# Screening crystals that contain carbon by elastic constant C11

Using PET-OMAD-S in UPET, we go through 10 crystals that contain carbon one at a time, looking for an elastic constant C11 of 333.5 GPa within 8.0 GPa.

The table lists the formation energy of each candidate, as known from earlier calculations.

| candidate | structure | formation energy (eV/atom) |
|---|---|---|
| HfSi4C5 | P3m1 | -0.131 |
| Si7SnC8 | F-43m | -0.074 |
| HfTi2CN2 | P3m1 | -1.631 |
| Ta3Al2Si2C3 | R3m | -0.347 |
| NbVC | P3m1 | -0.491 |
| HfTa5C6 | P-3m1 | -0.765 |
| Zr3VC2N2 | R3m | -1.274 |
| Zr2Si4Ge3C3 | P3m1 | 0.072 |
| TaNbVC3 | I4mm | -0.576 |
| HfTiC2 | I4_1/amd | -0.917 |

The choice is guided by earlier results for crystals that contain carbon, in which those with a higher formation energy mostly have a lower elastic constant C11.

1. The first candidate is HfSi4C5, and its elastic constant C11 comes out as 380.5 GPa.
2. Since the result is above the target, we pick Zr2Si4Ge3C3, with a higher formation energy of 0.072 eV/atom. Result: 143.6 GPa.
3. A straight line through the last two results puts the target at a formation energy of about -0.091 eV/atom. Of those left, Si7SnC8 comes nearest (-0.074 eV/atom), and it gives 334.8 GPa.

The result for Si7SnC8 is 334.8 GPa, which meets the target of 333.5 GPa, and we stop after three runs.